Calculations with PBE+D3(BJ) in VASP were made to find at which shear strain between [1-100] and [11-20] the mean nearest-neighbour distance of NbWS4 (P-6m2) would come to 2.4252 Å, with a tolerance of 0.0007 Å. Calculations could be performed at 0, +1.12, +2.25 and +3.38 %, and at these settings alone.

Starting at 0 %, the calculation gave 2.4347 Å. The first run used the extreme setting at one end of the available range, and its value was already too high. Only settings on one side of it could therefore bring the value down, and the next run used +1.12 %, which gave 2.4311 Å.

A linear estimate from the last two runs placed the target near +3.0 %. The run was made at the nearest available setting, +3.38 %, and gave 2.4237 Å. Because the target fell between the results obtained at +1.12 % and +3.38 %, the following run was made at +2.25 %. It gave 2.4274 Å. No setting met the tolerance. The target of 2.4252 Å fell between the results for the adjacent settings +2.25 % and +3.38 %, of which +3.38 % came closer with 2.4237 Å. Linear interpolation placed the target at about +2.9 %.